## Screening films that contain selenium for a chosen ionisation energy

Which of 15 films that contain selenium has an ionisation energy of 6.01 eV, within 0.06 eV? I calculated the ionisation energy with PBEsol in VASP, one candidate at a time. The structures used here were relaxed beforehand with PBE. I start from the band gaps obtained in earlier calculations, which the table below gives for each candidate.

| candidate | crystal structure | film | band gap (eV) |
|---|---|---|---|
| La4Se3N2(100) | Pnnm | 14.4 Å | 0.58 |
| CdPbSeS(11-20) | R3m | 8.3 Å | 1.40 |
| ZnSe(10-10) | wurtzite | 14.0 Å | 1.46 |
| ZnBe3TeSe2S(010) | Cm | 3.8 Å | 1.74 |
| Li3PSe2S2(110) | Fmm2 | 14.4 Å | 2.10 |
| Ti3Se2O4(001) | – | 7 Å, Se at the surface | 0.61 |
| PtSnSe(001) | P2_13 | 12.7 Å | 0.40 |
| AlGaSe3(010) | Cc | 13.7 Å | 1.40 |
| CdSnTeSe(11-20) | R3m | 8.7 Å | 0.70 |
| Pb2SeS(11-20) | R-3m | 8.6 Å | 1.22 |
| InCuSe2(110) | I-42d | 8.3 Å | 0.59 |
| Na2Au2TeSe(010) | Amm2 | 9.3 Å | 1.96 |
| Ga2Se3(010) | – | 12 Å, Se at the surface | 1.22 |
| PtTeSe(11-20) | P3m1 | 3.9 Å | 0.51 |
| SnPbSeS(11-20) | R3m | 8.5 Å | 1.01 |

I relied on a trend seen in earlier results for films that contain selenium: where the band gap is larger, the ionisation energy is mostly higher as well.

A first run for CdSnTeSe(11-20) gives 4.78 eV.

The result lies below the target, so the next candidate was ZnBe3TeSe2S(010), with a larger band gap of 1.74 eV. Its result is 5.57 eV.

That is too low, so I turned next to a crystal with a larger band gap: Li3PSe2S2(110), whose band gap is 2.10 eV. It gives 5.97 eV.

This crystal is the one I was looking for.